The aim here is to find the strain along [0001] under uniaxial stress that gives B2SbAs (R3m) a mean nearest-neighbour distance of 2.1227 Å, within 0.0020 Å. I ran the calculations with LDA in CP2K. Runs can be done at -3, -1.5, 0, +1.5 and +3 % and at no other setting.

At 0 %, the first run gave 2.0982 Å.

At this point the result was too low. It is known that stretching a crystal usually moves its atoms apart, and that told me which side to search on. The next setting was +1.5 %, with a result of 2.1098 Å.

The last two runs put the target at about +3.2 % on a straight line. At +3 %, the nearest available setting, I got 2.1221 Å.

Since this lies within the tolerance, no further runs were needed. The search took three runs in total.